Target: a formation energy of -2.889 eV/atom, within 0.080 eV/atom. Candidates: 9 crystals of space group Cmmm that contain fluorine. Method: PET-MAD-S 1.6 in UPET, one candidate per run. The following table lists the candidates with their mean atomic masses, which are known beforehand.

| candidate | mean atomic mass (u) |
|---|---|
| Tl6SiGeF14 | 72 |
| CaHgF4 | 53 |
| CaZnF4 | 30 |
| Na2YTe2F | 68 |
| Rb2YTe2F | 89 |
| AuAsF4 | 58 |
| Ca3BeF8 | 23 |
| YSc2F9 | 29 |
| AgSbF4 | 51 |

The selection uses a trend from earlier results for crystals of space group Cmmm that contain fluorine: where the mean atomic mass is higher, the formation energy is mostly higher.

1. The search starts with Tl6SiGeF14, which gives -2.536 eV/atom.
2. Since the value is above the target, Na2YTe2F is chosen next for its lower mean atomic mass of 68 u. It yields -1.927 eV/atom.
3. Na2YTe2F moved the result away from the target. The mean atomic mass is evidently an incomplete guide, and the search continues. Since the value is above the target, CaHgF4 is chosen next for its lower mean atomic mass of 53 u. It yields -2.870 eV/atom.

This meets the target of -2.889 eV/atom, so the search ends with this crystal after three runs.